Using GPAW with r2SCAN, I looked for the biaxial strain in the (001) plane at which the band gap of Ga3AlAs4 (P-43m) came to 1.34 eV, allowing a deviation of 0.02 eV. I was limited to runs at -1.2, 0, +1.2 and +2.4 %, so no intermediate settings were tried.

The first run, at 0 %, gave 1.30 eV.

Too low, and one point was not enough to know the direction. A second run at +1.2 % gave 1.11 eV.

That moved away from the target, so I went to the other side, to -1.2 %, which gave 1.35 eV.

With that run inside the tolerance, the search was complete after three runs.

Interpolating between the runs, exactly 1.34 eV would have been reached at about -0.96 %.